For Sn (diamond), the biaxial strain in the (001) plane giving a mean nearest-neighbour distance of 2.8201 Å, with a tolerance of 0.0030 Å, was searched for. The calculations were carried out at the PBEsol level using the unnamed plane-wave code. Runs are available at -3, -1.5, 0, +1.5 and +3 % only.

The first run, at 0 %, gave 2.8322 Å.

So far the result is too high. It is known that stretching a crystal usually moves its atoms apart. Accordingly, -3 % is chosen as the next setting, and 2.8067 Å is obtained.

According to a straight line through the last two runs, the target lies at about -1.4 %. The closest setting available, -1.5 %, gave 2.8192 Å.

The target of 2.8201 Å is thus met within the tolerance, and the search is ended after three runs.